## Crystals of three elements with a given refractive index at 589 nm

Target: a refractive index at 589 nm of 1.531 (within 0.030) among 10 crystals of three elements. Candidates are calculated one at a time with HSE06 using VASP. Earlier calculations give the minimum direct gap of each candidate, listed below.

```
candidate         structure  minimum direct gap (eV)
Mg2AsP7                  P1                    1.253
Mg3BN3               P4/mmm                    1.564
Si5SnN8                  Pm                    4.832
Mg5CdO6               P-6m2                    3.270
GeSiO3     cubic perovskite                    3.514
LaAlO3     cubic perovskite                    5.054
SiC2N4                Pn-3m                    5.586
CsCdF3     cubic perovskite                    6.513
ScB3N4                P-43m                    4.850
TlSbF8                 Amm2                    3.471
```

In earlier results for crystals of three elements, those whose minimum direct gap is larger mostly have a lower refractive index at 589 nm. The selection follows this rule, restricted to crystals of three elements.

Mg5CdO6 comes first and gives 1.686.

The next candidate, GeSiO3, has a larger minimum direct gap of 3.514 eV and gives 2.396.

GeSiO3 goes against the expected trend and lands further from the target. The minimum direct gap alone does not decide, and the search goes on. The next candidate, CsCdF3, has a larger minimum direct gap of 6.513 eV and gives 1.514.

This matches the target of 1.531 within the tolerance, so the crystal is the one looked for.